## A search among sheets that contain niobium for a given work function

The search looks among 12 sheets that contain niobium for one with a work function of 5.41 eV ± 0.04 eV. Candidates are calculated one by one with r2SCAN+D3(BJ) in VASP.

The candidates and their mean nearest-neighbour distances, as obtained in earlier calculations, are as follows.

| candidate | form | mean nearest-neighbour distance (Å) |
|---|---|---|
| NbW3S8 | single layer | 2.41 |
| NbSbSe4 | single layer | 2.60 |
| NbW3Se4S4 | single layer | 2.45 |
| NbSe2 | 2 layers | 2.60 |
| NbMoSe4 | single layer | 2.55 |
| ZrNbTe2S2 | 2 layers | 2.61 |
| NbWSe4 | 2 layers | 2.54 |
| NbWS4 | single layer | 2.42 |
| NbWTe4 | single layer | 2.74 |
| NbSnS4 | single layer | 2.50 |
| NbS2 | 3 layers | 2.47 |
| NbMoS4 | single layer | 2.42 |

Among sheets that contain niobium, a larger mean nearest-neighbour distance has mostly gone with a smaller work function in earlier results, and the search uses this as a guide.

First, NbMoSe4 is calculated. Its work function is 5.65 eV.

The result exceeds the target. Moving to a larger mean nearest-neighbour distance, we take NbSbSe4 (2.60 Å), which gives 5.39 eV.

This is the crystal the search was looking for.